Calculations with PBE in Quantum ESPRESSO were made one candidate at a time to find which of 9 films that contain magnesium had a band gap of 2.85 eV, with a tolerance of 0.10 eV.

For each candidate, the mean nearest-neighbour distance was available from previous calculations, as the table shows.

```
candidate,crystal structure,film,mean nearest-neighbour distance (Å)
MgHg2(100),I4/mmm,3.9 Å,2.95
MgTi2O5(001),Cmcm,5.1 Å,1.82
MgZn4Se4S(11-20),R3m,6.1 Å,2.41
MgZnO2(10-10),R-3m,3.5 Å,1.99
Mg6SiGe2(100),Immm,9.1 Å,2.72
MgSiO3(100),C2/m,5.2 Å,1.78
MgO(100),P4_2/mnm,13.9 Å,1.93
MgRh2Bi(10-10),–,"7 Å, Mg at the surface",2.68
MgTiCu2(110),P4/mmm,4.4 Å,2.53
```

Among films that contain magnesium, a larger mean nearest-neighbour distance had mostly gone with a smaller band gap in earlier results. The choice of candidates followed this trend.

Starting with MgRh2Bi(10-10), the calculation gave 0.00 eV. Since the result was too low, the search moved to MgSiO3(100), a crystal with a smaller mean nearest-neighbour distance of 1.78 Å. Its value was 2.86 eV. It was thus the crystal that had been looked for, with a result matching the target of 2.85 eV.